To find which of 11 crystals of space group Fm-3m reaches a minimum direct gap of 1.17 eV (within 0.09 eV), candidates were run one by one with PBE in the unnamed code. Earlier calculations give the formation energy for every candidate, as listed below.

\begin{tabular}{lr}
\hline
candidate & formation energy (eV/atom) \\
\hline
Ba2TaAlO6 & -2.994 \\
ZrSnPb2O6 & -1.900 \\
K2SnBr6 & -1.268 \\
Mg2TaAlO6 & -2.446 \\
Ca2ZrHfO6 & -3.143 \\
BaSrTi2O6 & -3.110 \\
Sr2HfPbO6 & -2.437 \\
KSn2BiO6 & -1.331 \\
TaAlPb2O6 & -2.186 \\
ScTaPb2O6 & -2.340 \\
ScPb2BiO6 & -1.545 \\
\hline
\end{tabular}

As earlier results for crystals of space group Fm-3m show, a higher formation energy usually means a smaller minimum direct gap. Candidates are chosen with this in mind.

A first calculation for ZrSnPb2O6 returns 2.47 eV. That is too high, so a crystal with a higher formation energy is next: K2SnBr6, with a formation energy of -1.268 eV/atom. It gives 1.22 eV. Target of 1.17 eV met. This crystal is the one the search was after.